Which of 9 crystals that contain titanium has a Fermi velocity of 2.505 ×10⁵ m/s, within 0.200 ×10⁵ m/s? The Fermi velocity is calculated with RPBE in Elk, one candidate at a time. The crystal structures had been relaxed beforehand with a different method, PBEsol. For all candidates the mean atomic mass is known in advance, as listed here.

\begin{tabular}{lr}
\hline
candidate & mean atomic mass (u) \\
\hline
TiNbMo2 (Heusler) & 83.17 \\
TiN (rock salt) & 30.94 \\
TiTaGe2 (P4/mmm) & 93.52 \\
TiTaC2 (P4/mmm) & 63.21 \\
TiNiWMo (F-43m) & 96.59 \\
TiTe (NiAs type) & 87.73 \\
TiTaB2 (P4/mmm) & 62.61 \\
TiS (NiAs type) & 39.96 \\
TiTaSi2 (P4/mmm) & 71.25 \\
\hline
\end{tabular}

Among crystals that contain titanium, a higher mean atomic mass has in earlier results mostly gone with a lower Fermi velocity. The search makes use of this.

1. The calculation for TiS, the first candidate, gives a Fermi velocity of 2.768 ×10⁵ m/s.
2. As the value is above the target, TiTaC2 is tried next, having a higher mean atomic mass (63.21 u). It yields 6.930 ×10⁵ m/s.
3. Contrary to expectation, the result for TiTaC2 moved away from the target. This shows that the mean atomic mass alone is not decisive. The search proceeds. Since the result is too high, TiNiWMo is chosen next for its higher mean atomic mass of 96.59 u. The result is 2.643 ×10⁵ m/s.

This matches the target of 2.505 ×10⁵ m/s within the tolerance, so the search is complete.